The aim is to identify, from 9 crystals that contain bismuth, a crystal whose minimum direct gap equals 0.63 eV with a tolerance of 0.05 eV. Candidates are calculated one after another with AM05 in Quantum ESPRESSO. The crystal structures had previously been relaxed with r2SCAN.

For each candidate, the mean atomic mass is available in advance and is shown below.

| candidate | structure | mean atomic mass (u) |
|---|---|---|
| BiVO4 | I4_1/amd | 53.99 |
| CaAlBiO | P6_3mc | 73.01 |
| LaSc2BiO6 | P4/mmm | 53.38 |
| Bi2O3 | P-3m1 | 93.19 |
| SrBiO3 | P2_1/c | 68.92 |
| NaHfTiBiO6 | F-43m | 55.43 |
| K2SnBiAsS6 | P3 | 61.20 |
| AgHgBiS3 | Cc | 102.27 |
| Cs3Bi | Fm-3m | 151.93 |

In the case of crystals that contain bismuth, earlier work shows that a higher mean atomic mass is largely associated with a smaller minimum direct gap, and the search is steered accordingly.

The initial calculation, for Bi2O3, returns a minimum direct gap of 1.56 eV.

Since the result lies above the target, the next candidate should have a higher mean atomic mass. The choice is Cs3Bi (151.93 u), giving 0.65 eV.

The result agrees with 0.63 eV within the tolerance, so this crystal is the one sought.